Among 11 crystals of four elements, one with a minimum direct gap of 4.12 eV ± 0.10 eV is to be found. DD-RSH-CAM+SOC calculations in the unnamed code are made for one candidate at a time. The crystal structures had been relaxed with r2SCAN before these calculations. Already available for all candidates is the mean atomic mass, as listed below.

| candidate | structure | mean atomic mass (u) |
|---|---|---|
| SiSn2PbO8 | Cmmm | 50.06 |
| Y2InCu3O6 | C2/m | 48.27 |
| Ba2ZrHfO6 | Fm-3m | 64.04 |
| ZrTiSi2O8 | Immm | 26.94 |
| HfSiSn2O8 | Cmmm | 47.67 |
| SiGeSn2O8 | Cmmm | 38.84 |
| ZrHf2TiO8 | Immm | 52.01 |
| Ba2LaNbO6 | C2/m | 60.25 |
| ZrTiGe2O8 | Immm | 34.36 |
| Ba2ZrGeO6 | Fm-3m | 53.45 |
| Ba2ZrSnO6 | Fm-3m | 58.06 |

Earlier results for crystals of four elements show that those with a higher mean atomic mass mostly have a larger minimum direct gap. This was used to guide the choice of candidates.

1. For ZrHf2TiO8, the first candidate, a minimum direct gap of 5.61 eV is calculated.
2. The value lies above the target, and a candidate with a lower mean atomic mass is taken: SiGeSn2O8 (38.84 u), which gives 5.05 eV.
3. The result is above the target. ZrTiSi2O8, whose mean atomic mass is lower (26.94 u), is calculated next, and 4.21 eV is obtained.

This crystal is therefore the one that was sought, and the search ends after three runs.